Among 13 crystals that contain caesium, one with a band gap of 1.043 eV to within 0.100 eV was sought. Candidates were calculated one at a time with r2SCAN in VASP.

Earlier calculations provide the formation energy of each candidate, as given in the table below.

| candidate | formation energy (eV/atom) |
|---|---|
| Cs4Cd3PbBr12 (Im-3m) | −1.59 |
| CsRbAgBiCl6 (F-43m) | −1.55 |
| CsTaSe3 (P6_3mc) | −1.18 |
| CsNa2Bi (Heusler) | −0.47 |
| CsAuSe (Cmcm) | −0.90 |
| Cs3AuGe4 (Pmmn) | −0.35 |
| CsPbIBr2 (Amm2) | −1.50 |
| Cs4Sn3S3 (Fmm2) | −0.73 |
| Cs2ScAuI6 (P4/mmm) | −1.39 |
| CsRb2ScF6 (I4/m) | −3.53 |
| CsPt2Se3 (R-3m) | −0.79 |
| Cs3AuTe (P6_3/mmc) | −0.62 |
| CsRbTl2Cl6 (F-43m) | −1.52 |

Earlier results for crystals that contain caesium show that those with a higher formation energy mostly have a smaller band gap. This trend guided the choice of candidates. Calculation starts with CsPt2Se3, which gives 1.238 eV. Too high. A crystal with a higher formation energy is chosen, Cs3AuTe (−0.62 eV/atom), and gives 2.287 eV. The result for Cs3AuTe moved away from the target, contrary to the rule of thumb, so the formation energy is evidently not all that counts. As the value is above the target, Cs3AuGe4 is chosen next for its higher formation energy of −0.35 eV/atom, and it gives 1.092 eV. This matches 1.043 eV within the tolerance, and the search ends with this crystal.